## Choice of a crystal among crystals that contain germanium by c/a ratio

The task is to find, among 11 crystals that contain germanium, one with a c/a ratio of 0.332 within 0.080. Candidates are calculated one by one with PBE in the unnamed code.

The table lists the known mean atomic mass of every candidate.

| candidate | structure | mean atomic mass (u) |
|---|---|---|
| Ge2Sb2Te5 | P-3m1 | 114.09 |
| CsGeI3 | R3m | 117.25 |
| Co5Ge7 | I4mm | 66.92 |
| Ge3N4 | P6_3/m | 39.13 |
| ZnCu2GeS4 | I-4 | 49.17 |
| ZnGeP2 | chalcopyrite | 49.99 |
| GeO2 | rutile | 34.88 |
| CdGeAs2 | chalcopyrite | 83.72 |
| GeTe | R3m | 100.11 |
| MoGe2 | I4/mmm | 80.40 |
| GeO2 | P3_121 | 34.88 |

The search is guided by a trend seen in earlier results for crystals that contain germanium: where the mean atomic mass is higher, the c/a ratio is mostly larger as well. First comes CdGeAs2. Its c/a ratio is 1.900. To lower the result, a crystal with a lower mean atomic mass is taken: Ge3N4 (39.13 u). Its result is 0.383. Its result meets the target of 0.332 within the tolerance, and the search among the crystals ends.